# Search over biaxial strain in the (10-10) plane for a target mean nearest-neighbour distance in NbN (NiAs type)

For NbN (NiAs type), we vary the biaxial strain in the (10-10) plane until the mean nearest-neighbour distance matches 2.167 Å within 0.002 Å. All runs use PET-OMAD-S in UPET. The available settings are limited to -3, -2, -1 and 0 %.

Our starting point is 0 %, with a result of 2.195 Å. So far the result is too high. From physics, stretching a crystal usually moves its atoms apart. This points to -1 %, and the run gives 2.181 Å. A straight line through the last two runs reaches the target at about -2.0 %. The nearest available setting is -2 %, which gives 2.168 Å. The search therefore ends after three runs, since the result falls within the tolerance.